### Finding a crystal with a set minimum direct gap among crystals that contain tin

Out of 9 crystals that contain tin, we want the one with a minimum direct gap of 1.019 eV within 0.040 eV. The minimum direct gap comes from PBEsol calculations in VASP, done candidate by candidate.

The table below lists the mean nearest-neighbour distance of each candidate, taken from earlier calculations.

| candidate | structure | mean nearest-neighbour distance (Å) |
|---|---|---|
| HfTiSiSnO8 | Pmmm | 1.938 |
| Hf3Sn3N8 | R-3m | 2.114 |
| Ti2NiPtSn2 | R3m | 2.558 |
| CaSn3Pb2O9 | P4mm | 2.126 |
| TaCoSn | half-Heusler | 2.551 |
| HfSnS4 | Pmmn | 2.466 |
| BaCaSn2O6 | Imm2 | 2.153 |
| Si3SnC4 | P3m1 | 1.909 |
| TiSn3O8 | Cmmm | 2.006 |

To pick candidates we lean on earlier results for crystals that contain tin: those with a larger mean nearest-neighbour distance mostly have a smaller minimum direct gap.

We start with TaCoSn, which gives 1.482 eV. Above target, so we go to Ti2NiPtSn2, whose mean nearest-neighbour distance is larger at 2.558 Å. Result: 1.007 eV. That is within the tolerance, so this is the crystal we were looking for.